CsCl (rock salt): thickness of a film with (110) faces required for a given minimum direct gap

For CsCl (rock salt), the minimum direct gap is to be brought to 4.13 eV, within 0.02 eV, by choice of thickness of a film with (110) faces. Each run is a calculation with PBEsol in VASP 6.6.1. The crystal structures had been relaxed with PBE beforehand. Admissible settings: 7.5, 12.5, 17.5 and 22.5 Å. No intermediate values can be computed.

First run: 17.5 Å, result 4.18 eV. Too high. To find the direction, a second run follows at 22.5 Å, with the result 4.19 eV. The step was in the wrong direction. At 12.5 Å, on the other side, the value is 4.12 eV. This meets the target 4.13 eV within the tolerance. The search ends, having taken three runs.

All runs are summarised below, in the order of execution.

| thickness (Å) | minimum direct gap (eV) |
|---|---|
| 17.5 | 4.18 |
| 22.5 | 4.19 |
| 12.5 | 4.12 |